To find the biaxial strain in the (001) plane that gives Li2GaRh (F-43m) an in-plane stress of 2.2 GPa (within 0.2 GPa), I ran a series of MACE-MPA-0 calculations in MACE 0.3.16. Only the following settings can be run: -2.4, -1.2, +1.2 and +2.4 %.

The first run, at −2.4 %, gives −1.9 GPa. The value so far is too low. Since more stretching needs more tensile stress, the next setting to try is −1.2 %, which gives −1.0 GPa. A straight line through the last two runs reaches the target at about +3.1 %. The nearest available setting is +2.4 %, which gives 2.3 GPa. That counts as a match for the target, and the search is finished after three runs.

To keep track, this table collects each run mentioned above in chronological order.

| strain (%) | in-plane stress (GPa) |
|---|---|
| −2.4 | −1.9 |
| −1.2 | −1.0 |
| 2.4 | 2.3 |